Target: a mean nearest-neighbour distance of 2.11 Å within 0.04 Å, among 8 crystals of four elements. Each candidate is calculated in turn with PBEsol in VASP 6.6.1. Already known mean atomic mass per candidate:

| candidate | structure | mean atomic mass (u) |
|---|---|---|
| CsKPb2Br6 | P4/mmm | 106.6 |
| Cs4IClF2 | P4/mnc | 91.5 |
| MnCu2SnTe4 | I-42m | 101.4 |
| Na2SbPN4 | I-4 | 31.8 |
| Ge3TeSeS | Cm | 76.1 |
| Mg5CdSe4S2 | Cm | 51.2 |
| ZrNb2SiO8 | Pmm2 | 36.1 |
| Pd4Bi4TeSe3 | R3 | 135.5 |

Among crystals of four elements, those with a higher mean atomic mass have mostly had a larger mean nearest-neighbour distance in earlier results, which guides the search.

First candidate: Mg5CdSe4S2, 2.49 Å. The value is above the target, so the next candidate has a lower mean atomic mass. This is Na2SbPN4 (31.8 u), which gives 1.89 Å. The last two results, joined linearly, point to a mean atomic mass of about 38.9 u. Of those left, ZrNb2SiO8 is closest (36.1 u). Result 1.96 Å. After three runs, the search stops without a result. Its rule and the values found so far call for a mean atomic mass between 36.1 u and 51.2 u, and no candidate left to try lies in that range. The closest value, 1.96 Å, belongs to ZrNb2SiO8.